The question is at which biaxial strain in the (0001) plane the effective electron mass of SiC (P6_3mc) reaches 0.389 mₑ, within 0.004 mₑ. Calculations with PBEsol in GPAW answer it. Runs are available only at the following settings: 0, +1.5, +3 and +4.5 %.

A first calculation at 0 % yields 0.493 mₑ.

The opening run used the extreme setting at one end. Its value lay above the target. The remaining candidates all lie on one side of it. Of these, +1.5 % comes next. It yields 0.452 mₑ.

By a linear estimate, the target lies near +3.8 %. The next run uses +4.5 %, which is nearest. It gives 0.390 mₑ.

The result matches the target of 0.389 mₑ within the tolerance. The search stops after three runs.